I searched 13 crystals of four elements for one with an electronic permittivity of 9.12, allowing 0.20 either way. The electronic permittivity of each candidate came from a separate PBEsol calculation in the unnamed plane-wave code.

From earlier calculations, the band gap of each candidate is already known:

| candidate | band gap (eV) |
|---|---|
| La4TeSO4 (Cmmm) | 2.3 |
| BaCaZr2O6 (I-42m) | 3.7 |
| TaZnCdN3 (C2/m) | 1.1 |
| MgZnSeS (Cc) | 2.2 |
| Mg2GeSnP4 (I-4) | 1.5 |
| ZrTiZn2O6 (R3) | 3.1 |
| Sc2GaInN4 (R-3m) | 1.7 |
| MgZn3C4N8 (R-3m) | 1.9 |
| CdSbS2Br (C2/m) | 1.6 |
| Al2Ga2AsP3 (Cm) | 1.4 |
| Ba3HfTi2O9 (P-3m1) | 2.2 |
| GaInC3N6 (R3c) | 2.0 |
| Sc2GaIn2N5 (C2/m) | 1.4 |

Earlier results for crystals of four elements show that those with a larger band gap mostly have a lower electronic permittivity. That gives a sensible way to choose which candidate to try.

I started with La4TeSO4, which gives 6.40.

Since the value falls short, the next candidate is Mg2GeSnP4, whose band gap of 1.5 eV is smaller. The result is 9.62.

A straight line through the last two results puts the target at a band gap of about 1.6 eV. Of the crystals left, CdSbS2Br comes nearest (1.6 eV), and it gives 9.13.

This is close enough to the target of 9.12, so the search ends here, after three runs.